Calculations with PET-MAD-S 1.6 in UPET 0.3.1 serve to determine the strain along [0001] under uniaxial stress at which CrSi2 (P6_422) reaches a mean nearest-neighbour distance of 2.4913 Å, within 0.0040 Å. Calculations can be carried out only at the following settings: -2.4, -1.2, 0, +1.2 and +2.4 %.

The first run, at 0 %, gives 2.4533 Å.

Because stretching a crystal usually moves its atoms apart, a value that is too low indicates which side to search next. The choice is +2.4 %, giving 2.4926 Å. That result lies within the tolerance, so the search stops here after two runs.